Looking for the pressure that gives LuNi2B2C (I4/mmm) a lattice parameter c of 10.494 Å (within 0.007 Å). Using r2SCAN in the unnamed plane-wave code. The available settings are 0, 2, 4 and 6 GPa. Nothing in between can be run.

Run 1, at 0 GPa, gives 10.541 Å. The result is too high. From physics, pressure usually shortens the lattice parameters. So the search goes to 4 GPa. It gives 10.474 Å. From a straight line through the last two results: about 2.8 GPa. Nearest setting, 2 GPa, gives 10.507 Å. There is no setting that works. 2 GPa gives a result on one side of 10.494 Å, 4 GPa on the other. Both are outside the tolerance. We keep 2 GPa, with 10.507 Å, as the closest. Between the two, a straight line reaches the target at about 2.8 GPa.